**Finding the strain along [0001] under uniaxial stress that gives TiCu (WC type) a chosen density of states near the Fermi level**

The goal here is to find the strain along [0001] under uniaxial stress at which TiCu (WC type) has a density of states near the Fermi level of 1.226 states/eV per atom, within 0.005 states/eV per atom. We answer this with PBE, using GPAW. The runs can only be made at the following settings: -2.4, -1.6, -0.8 and 0 %.

At 0 %, the first run gives a value of 1.200 states/eV per atom. The first run used a setting at one end of the range, and its value came out too low. Only settings on one side remain, so the next run uses −0.8 %. It gives 1.229 states/eV per atom. With this result close enough to 1.226 states/eV per atom, the search ends after two runs. Between the runs, an interpolation gives about −0.717 % as the point where the value equals 1.226 states/eV per atom exactly.